The question is which of 10 films with (11-20) faces has a surface energy of 0.566 J/m², within 0.060 J/m². It is answered by calculating the surface energy of the candidates one by one, with PBE in Quantum ESPRESSO.

Earlier calculations have provided the mean nearest-neighbour distance of all candidates. They are collected in the following table.

```
candidate          crystal structure    film  mean nearest-neighbour distance (Å)
Cs6IClO2(11-20)                P-6m2  16.2 Å                                 3.01
Pb5TeS4(11-20)                  R-3m   6.5 Å                                 2.77
Na3Li3Bi2(11-20)               P-6m2   5.2 Å                                 2.93
Zr2NiPtSn2(11-20)                R3m   6.7 Å                                 2.63
In3NiAg(11-20)                  P3m1   7.0 Å                                 2.72
Ti2BrN(11-20)                  P-6m2   9.3 Å                                 2.20
HfAlN2F(11-20)                 P-6m2  10.0 Å                                 1.87
In3AsPN(11-20)                  P3m1   6.1 Å                                 2.37
HfNbN2(11-20)                  P-6m2   7.6 Å                                 2.13
AuPdSn2(11-20)                 P-3m1   8.5 Å                                 2.75
```

From earlier results it is known that, for films with (11-20) faces, the surface energy is mostly lower when the mean nearest-neighbour distance is larger. This rule, which is limited to films with (11-20) faces, is followed here.

The search is started with Pb5TeS4(11-20). Its surface energy comes out as 0.479 J/m². This result is too low, so a crystal with a smaller mean nearest-neighbour distance is chosen next: In3NiAg(11-20), whose mean nearest-neighbour distance is 2.72 Å. It gives 0.590 J/m². This crystal is therefore the one that was looked for, and the search is complete.